Screening of crystals that contain lithium for a target bulk modulus

A bulk modulus of 17.6 GPa, within 2.0 GPa, is the target for a search among 13 crystals that contain lithium. The calculations use PET-MAD-S 1.6 in UPET 0.3.1, one candidate after another.

Earlier calculations give the mean nearest-neighbour distance of each candidate:

| candidate | mean nearest-neighbour distance (Å) |
|---|---|
| LiScS2 (P-6m2) | 2.523 |
| Li2TiWO6 (P4/m) | 1.985 |
| Cs2LiGaH4F2 (C2/m) | 2.056 |
| Li3Mg (Fm-3m) | 3.007 |
| Li2MgSn (P6_3/mmc) | 2.811 |
| LiSbTe2 (R-3m) | 3.029 |
| Li2AgF3 (P6_3/mcm) | 2.096 |
| LiGa (Fd-3m) | 2.676 |
| Li4CdP2 (R-3m) | 2.491 |
| LiBr (rock salt) | 2.735 |
| LiSc (CsCl type) | 3.021 |
| Li2La (P6/mmm) | 3.131 |
| Li2AuSn (F-43m) | 2.806 |

For crystals that contain lithium, earlier results link a larger mean nearest-neighbour distance to a lower bulk modulus in most cases. The choice of the next candidate follows this trend.

1. The calculation for Cs2LiGaH4F2 comes first and yields 20.9 GPa.
2. The result is too high. A crystal with a larger mean nearest-neighbour distance follows, Li2AgF3 at 2.096 Å, and gives 65.0 GPa.
3. The rule of thumb fails for Li2AgF3, whose result moved away from the target. The mean nearest-neighbour distance does not settle the matter alone. Since the value lies above the target, LiGa is chosen next for its larger mean nearest-neighbour distance of 2.676 Å. It yields 48.4 GPa.
4. Since the value lies above the target, Li3Mg is chosen next for its larger mean nearest-neighbour distance of 3.007 Å. It yields 16.9 GPa.

This crystal meets the target of 17.6 GPa within the tolerance and is the one that was looked for.